## On the uniaxial strain along x required for a chosen pressure in TiAl (P4/mmm)

The aim is to find the uniaxial strain along x at which TiAl (P4/mmm) has a pressure of 0.5 GPa, to within 0.2 GPa. Each run uses PBE in the unnamed code. Runs can be performed at -3, -2.5, -2, -1.5, -1, -0.5, +0.5, +1, +1.5, +2, +2.5 and +3 % and at no other settings.

The first run, at +1.5 %, gives −1.6 GPa.

The value so far is too low. Since stretching a crystal lowers the pressure in it, the next setting is +0.5 %. It gives −0.6 GPa.

The last two runs, joined by a straight line, meet the target near −0.60 %. Of the available settings, −0.5 % is closest. It gives 0.6 GPa.

This is within the tolerance, and the search ends.